The task is to find, among 12 point defects in crystals that contain nickel, one with a defect formation energy of 1.77 eV within 0.10 eV. Candidates are calculated one by one with PBE in the unnamed plane-wave code.

From earlier calculations, the candidates have the following values of maximum shift of a host atom:

```json
[
  {"candidate": "AlNi", "crystal structure": "R-3m", "defect": "Al vacancy, cell of 31 atoms", "max. shift of a host atom (Å)": 0.07},
  {"candidate": "Ti2AlNi2P", "crystal structure": "R3m", "defect": "Ti vacancy (10-fold site), cell of 23 atoms", "max. shift of a host atom (Å)": 0.34},
  {"candidate": "Fe2Ni", "crystal structure": "I4/mmm", "defect": "Fe vacancy, cell of 26 atoms", "max. shift of a host atom (Å)": 0.13},
  {"candidate": "YNi2Ge2", "crystal structure": "I4/mmm", "defect": "Y vacancy, cell of 24 atoms", "max. shift of a host atom (Å)": 0.07},
  {"candidate": "Fe3CoNi3Pt5", "crystal structure": "P2/m", "defect": "Pt-on-Ni antisite (next to 1 Co, 4 Fe and 7 Pt), cell of 24 atoms", "max. shift of a host atom (Å)": 0.07},
  {"candidate": "ZrNiRuSi2", "crystal structure": "I-4m2", "defect": "Ru vacancy, cell of 24 atoms", "max. shift of a host atom (Å)": 0.21},
  {"candidate": "CoNi4Si10", "crystal structure": "Immm", "defect": "Si vacancy (next to 1 Co and 3 Ni), cell of 29 atoms", "max. shift of a host atom (Å)": 0.08},
  {"candidate": "Fe2Ni2PdPt3", "crystal structure": "Cmmm", "defect": "Fe-on-Ni antisite, cell of 32 atoms", "max. shift of a host atom (Å)": 0.01},
  {"candidate": "NiAgO2", "crystal structure": "R-3m", "defect": "Ag-on-Ni antisite, cell of 28 atoms", "max. shift of a host atom (Å)": 0.23},
  {"candidate": "FeNiB2", "crystal structure": "Pmn2_1", "defect": "B vacancy (next to 2 B, 3 Fe and 4 Ni), cell of 31 atoms", "max. shift of a host atom (Å)": 0.06},
  {"candidate": "Ni7IrSi6Ge2", "crystal structure": "Pm", "defect": "Si interstitial, cell of 33 atoms", "max. shift of a host atom (Å)": 1.83},
  {"candidate": "Ni3PdSi4", "crystal structure": "P2_1/m", "defect": "Ni vacancy (site 1 of 3), cell of 31 atoms", "max. shift of a host atom (Å)": 0.31}
]
```

Earlier results for point defects in crystals that contain nickel show that those with a larger maximum shift of a host atom mostly have a higher defect formation energy. This guides the choice among the candidates. The first candidate is the Si interstitial in Ni7IrSi6Ge2, with a defect formation energy of 2.61 eV. Too high, so the search moves to a smaller maximum shift of a host atom. The choice is the Ti vacancy in Ti2AlNi2P, with 0.34 Å, which gives 3.65 eV. Against the rule of thumb, the Ti vacancy in Ti2AlNi2P moved the result away from the target. The maximum shift of a host atom alone does not decide the outcome. To lower the result, a crystal with a smaller maximum shift of a host atom is taken: the Fe-on-Ni antisite in Fe2Ni2PdPt3 (0.01 Å). Its result is -0.02 eV. By a linear estimate, the target lies at a maximum shift of a host atom of about 0.17 Å. The next candidate is the Ru vacancy in ZrNiRuSi2, nearest at 0.21 Å, with a result of 1.31 eV. The last two results, joined by a straight line, call for a maximum shift of a host atom near 0.28 Å. Among those left, the Ni vacancy in Ni3PdSi4 (0.31 Å) is closest. It gives 1.82 eV. Its result meets the target of 1.77 eV within the tolerance, and the search among the crystals ends.